Biaxial strain in the (0001) plane needed to reach a target density in ZrTiN2 (R-3m)

At which biaxial strain in the (0001) plane does the density of ZrTiN2 (R-3m) reach 6.278 g/cm³, within 0.007 g/cm³? This is answered here by calculations with CHGNet 0.3.0 in the chgnet package. The data set covers the settings -1, 0, +1 and +2 % and no others.

The search starts at 0 %, and the value there is 6.366 g/cm³. The value so far is too high. Since stretching a crystal usually lowers its density, the next setting to try is +1 %, which gives 6.320 g/cm³.

A straight line through the last two runs reaches the target at about +1.9 %. The nearest available setting is +2 %, which gives 6.277 g/cm³. This is within the tolerance, so the search ends here.